At which strain along [0001] under uniaxial stress does the volume per atom of SiGe (P-3m1) come to 20.87 Å³, within 0.03 Å³? Runs with Tersoff in LAMMPS were made to find out. No runs were possible between or beyond the listed settings, which were -4.5, -3, -1.5 and 0 %.

The run at -1.5 % came first and gave 21.08 Å³. With the value so far too high, the search moved to the side indicated by the physics, because stretching a crystal usually gives it more volume. The run at -4.5 % gave 20.69 Å³.

A linear estimate from the last two runs put the target at about -3.1 %. The run was made at -3 %, the nearest available, and gave 20.88 Å³. That met the target of 20.87 Å³ within the tolerance, so the search stopped.

The following table lists the runs in the order they were made.

```
strain (%)  volume per atom (Å³)
-1.5                       21.08
-4.5                       20.69
-3                         20.88
```